The workflow calculates the density of 11 crystals that contain selenium, one at a time. It stops when a result lies within 0.1 g/cm³ of 5.6 g/cm³. The calculations use PBE in the unnamed code.

Each candidate's mean atomic mass is available before the search starts. The values are as follows.

| candidate | mean atomic mass (u) |
|---|---|
| Cd2HgSe3 (P6_3mc) | 110.4 |
| Zn2Se (F-43m) | 69.9 |
| Cd2HgSe3 (C2) | 110.4 |
| Zn2Se3 (R-3m) | 73.5 |
| Be4TeSe3 (R3m) | 50.1 |
| TeSe3 (I4/mmm) | 91.1 |
| Be3Te2Se (P4mm) | 60.2 |
| Sn3Se2 (P-3m1) | 102.8 |
| Ge3Se2 (R-3m) | 75.2 |
| Sb2Se3 (Pm-3m) | 96.1 |
| GaInSeS4 (P3m1) | 56.0 |

Among crystals that contain selenium, a higher mean atomic mass mostly goes with a higher density. The search uses this to choose the next candidate.

1. Candidate one is Cd2HgSe3 (P6_3mc). It yields 6.1 g/cm³.
2. The target is lower than this result. The next choice is Sn3Se2, whose mean atomic mass is lower, at 102.8 u. It gives 6.2 g/cm³.
3. The rule of thumb fails for Sn3Se2, whose result moved away from the target. This shows that the mean atomic mass does not explain everything. The search proceeds. Since the value is too high, the next crystal needs a lower mean atomic mass. TeSe3 has a mean atomic mass of 91.1 u. Its calculated value is 4.7 g/cm³.
4. The last two results define a straight line in mean atomic mass. This line meets the target near 98.1 u. Sb2Se3 is nearest to that, at 96.1 u, and gives 5.6 g/cm³.

Its result matches the target of 5.6 g/cm³ within the tolerance. This crystal is the one sought.